At what biaxial strain in the (001) plane does the band gap of Si3N4 (I-43d) reach 3.76 eV, within 0.01 eV? Calculations with PBEsol in the unnamed code answer this question. The available runs are limited to 0, +1, +2 and +3 %.

The search starts at 0 %, where the value is 3.96 eV. The opening run sat at one end of the range of settings. Its value is too high. This leaves only the settings on one side. The search continues with +1 %, which yields 3.86 eV.

A straight line through the last two runs reaches the target at about +2.0 %. The nearest available setting is +2 %, and it gives 3.76 eV. This lies within the tolerance. The search ends here.